## Which biaxial strain in its plane gives the wanted ionisation energy for GeTe (single layer)

The ionisation energy of GeTe (single layer) should come to 4.01 eV, within 0.03 eV. The question is which biaxial strain in its plane achieves this. Runs with WC in Quantum ESPRESSO 7.5 are used to find out. The search is limited to -1, 0, +1 and +2 %. Runs cannot be made at any other setting.

The search starts at -1 %. The result is 3.95 eV. The first run used the setting at one end of the range. Its value was too low. Only settings on one side remain. The next run uses +1 %. It gives 4.24 eV.

The runs at -1 % and +1 % lie on either side of the target. The setting 0 % lies between them. There the value is 4.09 eV. The search ends without a match. The results for -1 % and 0 % bracket 4.01 eV. No setting lies between them. Neither is close enough. The best is -1 %, which gives 3.95 eV. A line through both results crosses the target near -0.6 %.

All runs are collected below. The order is the order of calculation.

| strain (%) | ionisation energy (eV) |
|---|---|
| -1 | 3.95 |
| 1 | 4.24 |
| 0 | 4.09 |